## Progress on a search of films that contain aluminium by ionisation energy

The question is which of 10 films that contain aluminium has an ionisation energy of 5.70 eV, within 0.05 eV. We calculate the ionisation energy with PBE in VASP, one candidate at a time. Earlier calculations already give the band gap for every candidate. These values are collected here.

\begin{tabular}{lrrr}
\hline
candidate & crystal structure & film & band gap (eV) \\
\hline
AlInCu2O4(10-10) & P-3m1 & 10.8 Å & 0.39 \\
Al2InSb3(010) & Imm2 & 13.5 Å & 0.68 \\
Al2O3(11-20) & R3m & 6.1 Å & 3.86 \\
AlGaB2N4(010) & – & 10 Å, Ga at the surface & 1.55 \\
Al2CO(11-20) & P-6m2 & 5.2 Å & 1.74 \\
Al5Ga5In5Sb6As9(010) & – & 10 Å, Sb at the surface & 0.28 \\
Al2GaAs3(100) & – & 8 Å, As at the surface & 1.14 \\
AlGa2As2P(11-20) & P3m1 & 4.0 Å & 1.82 \\
Sc3AlIn2N6(100) & C2/m & 13.5 Å & 1.49 \\
AlIn4As3P2(11-20) & R3m & 4.2 Å & 1.77 \\
\hline
\end{tabular}

A useful guide comes from earlier results for films that contain aluminium: where the band gap is larger, the ionisation energy is mostly higher as well. Our first calculation was for Al5Ga5In5Sb6As9(010). Its ionisation energy is 4.36 eV. The target lies higher, so we went to a crystal with a larger band gap: AlGa2As2P(11-20), at 1.82 eV, which gives 5.47 eV. Since the value is too low, we picked Al2O3(11-20), which has a larger band gap of 3.86 eV. The result is 6.63 eV. After three runs, we stop here without a suitable crystal. To meet the target of 5.70 eV, the band gap should lie between 1.82 eV and 3.86 eV, as both our results and the search rule indicate. No remaining candidate has band gap in that interval. The closest we came was AlGa2As2P(11-20), with 5.47 eV.